The search determines the biaxial strain in the (0001) plane at which the in-plane stress of AlN (wurtzite) reaches −6.024 GPa to within 0.800 GPa, using MEAM calculations in LAMMPS. The runs are restricted to -2, -1, +1 and +2 %.

Initially, at −1 %, the value is −3.731 GPa.

The result is too high, and because more stretching needs more tensile stress, the correction points toward −2 %. The run there gives −7.779 GPa. The search finds no suitable setting. Results for −2 % and −1 %, which are neighbours, bracket −6.024 GPa without either falling within the tolerance. Interpolating linearly between them gives about −1.6 %, while the closest actual setting is −2 %, at −7.779 GPa.